Calculations with LDA in VASP 6.6.1 were used to find the strain along [001] under uniaxial stress at which CsCeO2 (P4/mmm) attains a volume per atom of 21.567 Å³, within 0.030 Å³. Only the values -1, 0, +1 and +2 % can be sampled in the calculations.

A first run was made at 0 % and gave 21.219 Å³.

Because stretching a crystal usually gives it more volume, a value that is too low indicates on which side the next setting should lie. Accordingly, +2 % was tried, with a result of 21.557 Å³. The value agrees with the target of 21.567 Å³ within the tolerance, and the search was therefore stopped after two runs.